The task was to find the strain along [001] under uniaxial stress that brought the minimum direct gap of Si2GeN4 (P2_1/m) to 3.56 eV, within 0.01 eV. Calculations were done with PBE in GPAW. Only the settings -0.5, 0, +0.5 and +1 % were accessible to the calculations.

Starting at -0.5 %, we obtained 3.70 eV. With the first run at one end of the range and its value too high, the remaining settings all lay on one side. We ran +0.5 % next and obtained 3.61 eV. A linear estimate from the last two runs put the target near +1.06 %, so we ran at +1 %, the closest setting available. It gave 3.56 eV. This met the target of 3.56 eV within the tolerance after three runs in total.